The task was to find, by calculation with PBE in SIESTA, the biaxial strain in the (001) plane at which ZnGeN2 (Pna2_1) has a band gap of 1.823 eV within 0.008 eV. Keep in mind that we can run it at -2.4, -1.2, 0, +1.2 and +2.4 %, and at no other setting.

Starting at 0 %, the result was 1.784 eV.

That is too low, and from one run alone it isn't clear which way to go, so the second run was at −1.2 %. It gave 1.827 eV.

This result is close enough to 1.823 eV, so no further runs are needed. The search took two runs in total.

Interpolating between the runs, exactly 1.823 eV would be reached at about −1.09 %.